We ask at which thickness of a hydrogen-capped film with (110) faces the electron affinity of SiC (zinc blende) reaches 2.688 eV, within 0.030 eV, and answer this with calculations using PBE in GPAW. Only the settings 6.2, 7.8, 9.3 and 10.9 Å enter the calculations, so the answer must come from among them.

A first run at 7.8 Å returns 3.037 eV. The value lies above the target. One run alone does not reveal the direction, so we try 10.9 Å next and obtain 3.260 eV.

Since the last step points in the wrong direction, the search switches to 6.2 Å on the other side. It gives 2.706 eV. With 2.706 eV at 6.2 Å, the search reaches its target of 2.688 eV after three runs.